**CsF (rock salt): setting the density by way of the pressure**

We want the pressure at which CsF (rock salt) has a density of 5.081 g/cm³, give or take 0.040 g/cm³. To find it we run PBEsol calculations with GPAW. Now, runs can be done at 0, 2, 4 and 6 GPa, but not at any other setting.

First we try 0 GPa. That gives 4.763 g/cm³. The value so far is too low, and since pressure raises the density, the next setting to try is 2 GPa, which gives 5.084 g/cm³. That result is within the tolerance, and the search ends. For exactly 5.081 g/cm³, interpolation between the runs gives about 1.98 GPa.